Identifying one of the crystals that contain rhodium with a specified density of states near the Fermi level

Of 10 crystals that contain rhodium, the one whose density of states near the Fermi level equals 0.27 states/eV per atom to within 0.04 states/eV per atom is to be identified. Calculations are done singly, with r2SCAN+SOC using the unnamed code. The geometries were not relaxed in these calculations but taken from an earlier relaxation with r2SCAN.

The mean atomic mass is already known for every candidate and is listed below.

```
candidate        mean atomic mass (u)
Rh2Ru5 (C2/m)                     102
Al3Rh5 (Cmmm)                      74
NbAlRhRu (P4mm)                    81
Rh2B (Pnnm)                        72
NbAlRhMo (P4mm)                    80
NbAlCuRh (P4mm)                    72
Al6RhIr (P-6m2)                    57
Cr3Rh (Pm-3n)                      65
Pt6RhIr (P-6m2)                   183
Ag6RhIr (P-6m2)                   118
```

Among crystals that contain rhodium, a higher mean atomic mass has in earlier results mostly gone with a higher density of states near the Fermi level, and the selection is made accordingly. The search began with Rh2B. Its density of states near the Fermi level came out as 0.79 states/eV per atom. As the value is too high, the search moved to a lower mean atomic mass, choosing Al6RhIr (57 u). The calculation gave 0.26 states/eV per atom. The result matches the target of 0.27 states/eV per atom, so this is the crystal that was looked for. The search took two runs.